We seek, among 15 crystals that contain niobium, a crystal whose formation energy equals -2.1102 eV/atom to within 0.0800 eV/atom, calculating the formation energy of each candidate in turn with VASP using r2SCAN.

The following table records the mean atomic mass, already known for every candidate.

\begin{tabular}{lr}
\hline
candidate & mean atomic mass (u) \\
\hline
Ta4NbV3C4 (Pm) & 84.80 \\
NbWGe4 (C2/m) & 94.54 \\
NbMo (Imm2) & 94.43 \\
HfNb2N3 (I4/mmm) & 67.72 \\
NbRe2Mo (C2/m) & 140.32 \\
Nb3Co3Si2Ge (P-6) & 64.92 \\
Zr2TiNbSi8 (Amm2) & 45.66 \\
ScNbN2O (Cmmm) & 36.38 \\
NbVCN (P-6m2) & 42.47 \\
Ta2Nb2CN3 (I4/mmm) & 75.22 \\
CaNbO3 (R-3c) & 36.20 \\
NbPdGe (P4/nmm) & 90.65 \\
Hf2NbC2N (P3m1) & 81.32 \\
NbCo6Mo (P4/mmm) & 67.81 \\
TaNb5N6 (R3) & 60.79 \\
\hline
\end{tabular}

Earlier results for crystals that contain niobium show that those with a higher mean atomic mass mostly have a higher formation energy, and this trend guided the choice of candidates. The first candidate is NbRe2Mo, whose formation energy comes out as -0.0872 eV/atom. Because the last value is too high, Ta2Nb2CN3 is chosen next for its lower mean atomic mass of 75.22 u, yielding -1.0078 eV/atom. The value lies above the target, which points to a candidate whose mean atomic mass is lower. For NbVCN, with 42.47 u, the result is -0.8394 eV/atom. The result for NbVCN has moved away from the target, contrary to the rule of thumb, so the mean atomic mass is evidently not all that matters. As the result exceeds the target, the search turns to a crystal with a lower mean atomic mass, namely CaNbO3 (36.20 u), and obtains -3.0852 eV/atom. A straight line through the last two points indicates a mean atomic mass of about 38.92 u, and ScNbN2O, whose mean atomic mass of 36.38 u is the nearest among the rest, returns -2.0560 eV/atom. The crystal thus satisfies the requirement, and the search concluded after five runs.